### Determination of the strain along [111] under uniaxial stress at which ZnTe (zinc blende) attains a specified minimum direct gap

Calculations with LDA, carried out in GPAW 26.7.0, were used to determine the strain along [111] under uniaxial stress at which the minimum direct gap of ZnTe (zinc blende) equals 1.03 eV within 0.01 eV. Prior to these calculations, all structures had been relaxed using r2SCAN. Calculations are available only at the following settings: 0, +0.5, +1 and +1.5 %.

At 0 %, the initial calculation yields 1.06 eV. A value that is too high at the outermost setting leaves only one direction open. This was the outcome of the first run, and the search continued with +1 %, which gave 1.00 eV.

From the last two points, a linear estimate puts the target at roughly +0.50 %. The nearest setting is +0.5 %, where the result is 1.03 eV. The result is close enough to 1.03 eV, so no further runs are needed. The search took three runs.